The search seeks, among 9 crystals that contain indium, one with a volume per atom of 23.110 Å³ to within 0.600 Å³, calculating each candidate in turn with PBEsol in VASP.

The mean atomic mass of each candidate is already known:

| candidate | structure | mean atomic mass (u) |
|---|---|---|
| YGaIn2Te6 | P-6m2 | 115.4 |
| In3Sn4SbSe10 | Pm | 96.2 |
| Al2GaInAsP3 | Pm | 50.8 |
| In2B2Sb3P | P3m1 | 80.9 |
| InCdAgSiSe4 | I-4 | 84.9 |
| InCu5 | P-6m2 | 72.1 |
| Al2In2Sb3P | P3m1 | 85.0 |
| AlGa5In2N8 | Cm | 44.8 |
| ZnAlInSe4 | I-4 | 74.7 |

Earlier results for crystals that contain indium show that those with a higher mean atomic mass mostly have a larger volume per atom, which guides the choice of candidates. Calculation begins with AlGa5In2N8, whose volume per atom is 12.192 Å³. Since the value is too low, In2B2Sb3P follows, with its higher mean atomic mass of 80.9 u. The result is 23.303 Å³. The search ends here, as this crystal fulfils the requirement.